# The mean nearest-neighbour distance of GaAs (wurtzite) as a function of shear strain between [0001] and [1-100]: locating a target value

We look for the shear strain between [0001] and [1-100] that brings the mean nearest-neighbour distance of GaAs (wurtzite) to 2.4567 Å, allowing a tolerance of 0.0005 Å. The calculations use PBEsol in GPAW 26.7.0. Since calculations could be done at 0, +1.8, +3.6 and +5.4 % only, the question must be answered among these values.

We begin at 0 % and obtain 2.4606 Å.
Too high at the outermost setting: the remaining candidates all lie on one side. Moving to +3.6 %, we obtain 2.4536 Å.
Drawing a straight line through the last two results, we expect the target near +2.0 %. We therefore run at +1.8 %, the closest available setting, and obtain 2.4570 Å.
This is within the tolerance, so the search ends here.

The runs described above are listed below in the order in which they were carried out.

| strain (%) | mean nearest-neighbour distance (Å) |
|---|---|
| 0 | 2.4606 |
| 3.6 | 2.4536 |
| 1.8 | 2.4570 |